This memo records a search for the strain along [110] under uniaxial stress at which HfN (rock salt) reaches a volume per atom of 11.69 Å³, give or take 0.01 Å³. All runs use PBE in VASP 6.6.1. The settings open to me are -0.8, 0, +0.8 and +1.6 %. Nothing in between can be run.

A first calculation at 0 % yields 11.65 Å³. Status: the value is too low. From physics, stretching a crystal usually gives it more volume. I therefore ran +0.8 % next, which returned 11.69 Å³. The result is within tolerance of the target, so no further runs are needed. Total: two runs.